Selecting one of the crystals that contain oxygen by its band gap

This experiment searches 11 crystals that contain oxygen for a band gap of 4.6 eV, allowing 0.2 eV either way. Each candidate is calculated separately with HSE06, using the unnamed code. Before the search starts, the mean nearest-neighbour distance of the candidates is already available from earlier calculations. The values are collected here.

```
candidate  structure  mean nearest-neighbour distance (Å)
Gd4BiSbO4     P4/mmm                               2.5129
LaVO4         I4_1/a                               1.8405
AlGaCu2O4       P2/c                               1.8803
GePb3O4         I4mm                               2.1472
In2O3           C2/m                               2.0800
YVO4          I4_1/a                               1.8162
YScO3         Pmn2_1                               2.1662
Ca3NbVO8          Cm                               1.8808
Ti3SbO2        P-3m1                               2.2515
KLi7O4         P-43m                               2.0641
MnWO4           P2/c                               1.8765
```

For crystals that contain oxygen, earlier results suggest that the mean nearest-neighbour distance and the band gap mostly move in opposite directions. Candidates with a larger mean nearest-neighbour distance are therefore expected to have a smaller band gap.

We start with In2O3. Its band gap comes out as 2.5 eV. Since the value is too low, the next crystal should have a smaller mean nearest-neighbour distance. The choice is LaVO4, at 1.8405 Å, and it yields 4.8 eV. With this the search is complete. This crystal meets the target of 4.6 eV within the tolerance.